The runs below search 9 crystals of space group R-3 that contain oxygen for one with a minimum direct gap of 5.984 eV, within 0.200 eV. Candidates are taken in turn, and each is calculated with G0W0@PBE in VASP. The calculations start from crystal structures that had previously been relaxed with PBE. Each candidate's mean atomic mass was already known, and these values are collected below.

| candidate | mean atomic mass (u) |
|---|---|
| AlGaO3 | 28.9 |
| Ba2LaSbO6 | 63.1 |
| MgSiO3 | 20.1 |
| Li2TaNbO6 | 38.4 |
| Al2O3 | 20.4 |
| GaInO3 | 46.5 |
| MgSnB2O6 | 26.1 |
| MoSnH2O6 | 31.3 |
| LiNbO3 | 29.6 |

Earlier results for crystals of space group R-3 that contain oxygen show that those with a higher mean atomic mass mostly have a smaller minimum direct gap, and this guided the choice of candidates.

Calculating GaInO3 first yields a minimum direct gap of 2.965 eV. Since the value lies below the target, the search moves to a lower mean atomic mass and takes MgSnB2O6 (26.1 u), which yields 5.941 eV. With this the search ended, since this crystal meets the target of 5.984 eV, after two runs in total.